### Searching crystals of space group P6/mmm for a crystal with a chosen density of states near the Fermi level

Calculations with rSCAN in VASP 6.6.1, one candidate at a time, are used to find which of 12 crystals of space group P6/mmm has a density of states near the Fermi level of 0.331 states/eV per atom, allowing 0.020 states/eV per atom. Earlier calculations already provide the mean nearest-neighbour distance of each candidate, listed in the table below.

| candidate | mean nearest-neighbour distance (Å) |
|---|---|
| YP2 | 2.6078 |
| LaCo5 | 2.5125 |
| FeSn | 2.6699 |
| YSi2 | 2.5899 |
| YC2 | 2.0980 |
| LaPt5 | 2.7755 |
| NbB2 | 2.0062 |
| TaB2 | 1.9997 |
| FeSb | 2.7100 |
| ZrB2 | 2.0661 |
| YB2 | 2.1700 |
| BaPt5 | 2.7832 |

Earlier results for crystals of space group P6/mmm offer a useful guide: among them, a larger mean nearest-neighbour distance mostly goes with a higher density of states near the Fermi level. That pattern shapes the choice of which candidate to try. The search starts with YP2, which gives 0.364 states/eV per atom. Being too high, the result points towards a smaller mean nearest-neighbour distance, so YSi2 is tried next. Its mean nearest-neighbour distance is 2.5899 Å, and it yields 0.550 states/eV per atom. YSi2 breaks the rule of thumb by moving away from the target, so more than the mean nearest-neighbour distance must be at work. The search continues nonetheless. Since the value is above the target, the search moves to a crystal with a smaller mean nearest-neighbour distance, namely LaCo5 (2.5125 Å), which gives 1.312 states/eV per atom. Against expectation, LaCo5 takes the value away from the target. The mean nearest-neighbour distance alone cannot decide the matter, and the search goes on. Since the value is above the target, the search moves to a crystal with a smaller mean nearest-neighbour distance, namely TaB2 (1.9997 Å), which gives 0.319 states/eV per atom. With that, the target of 0.331 states/eV per atom is met within the tolerance, and the search has found its crystal after four runs.